Finding the biaxial strain in the (001) plane at which Al2Cu (antifluorite) reaches a target volume per atom

Target: a volume per atom of 15.23 Å³ ± 0.03 Å³ for Al2Cu (antifluorite). Runs with PET-OMAD-S in UPET 0.3.1 vary the biaxial strain in the (001) plane until the target is met. Runs are possible only at -3, -2, -1 and 0 %.

The first run, at 0 %, gives 15.66 Å³.

With the value too high, the search turns to -1 %, because stretching a crystal usually gives it more volume. The run gives 15.49 Å³.

The step moves toward the target but stops short, so we go further, to -3 %, and obtain 15.16 Å³.

The results at -3 % and -1 % bracket the target, so -2 %, between them, comes next and gives 15.32 Å³.

The target, 15.23 Å³, falls between two neighbouring settings, -3 % and -2 %. Neither result lies within the tolerance, so no setting fits. -3 % comes nearest with 15.16 Å³. By linear interpolation, the target corresponds to about -2.6 %.